### Search for a target mean nearest-neighbour distance among crystals that contain nitrogen

Calculations with PBE+D3(BJ) in VASP, carried out for one candidate at a time, are used to find which of 12 crystals that contain nitrogen has a mean nearest-neighbour distance of 1.57 Å within 0.03 Å. Already known for all candidates is the mean atomic mass, shown in the table below.

```
candidate            mean atomic mass (u)
GaBSbN (P-6m2)                      54.08
ScB5N6 (P-62m)                      15.25
InB5P2N4 (P3m1)                     23.90
TaMoBr2N2 (P-6m2)                   77.45
Al2Ga3InN6 (P31m)                   38.50
LaBiBr2N2 (Pmm2)                    89.29
TiBrN (Pmmn)                        47.26
SiPbN2 (P3m1)                       65.82
AlB3As2N2 (Imm2)                    29.66
Al4B4AsP3N4 (P-6m2)                 23.44
AlB5P2N4 (Amm2)                     16.58
SiGeN2O (Cm)                        28.95
```

Earlier calculations on crystals that contain nitrogen indicate that mean atomic mass and mean nearest-neighbour distance mostly rise together: a higher mean atomic mass usually accompanies a larger mean nearest-neighbour distance. The candidates are chosen accordingly. Calculated first, SiGeN2O has a mean nearest-neighbour distance of 1.71 Å. The value lies above the target. The search therefore moves to ScB5N6, with a lower mean atomic mass of 15.25 u, and obtains 1.51 Å. A linear estimate from the last two results puts the target near a mean atomic mass of 19.36 u. The nearest remaining candidate is AlB5P2N4, at 16.58 u, which yields 1.56 Å. This crystal thus meets the target of 1.57 Å within the tolerance and ends the search after three runs.